Runs with PBEsol in VASP are used to find the pressure that brings the minimum direct gap of SiGe3O8 (Immm) to 2.34 eV, within 0.02 eV. The choice is limited to 0, 1.5, 3, 4.5 and 6 GPa, since runs are possible only there.

The search starts at 0 GPa, which gives 2.26 eV. Too low at the end of the range: the first run leaves only one side to search. Running 1.5 GPa next gives 2.33 eV. This meets the target of 2.34 eV within the tolerance after two runs.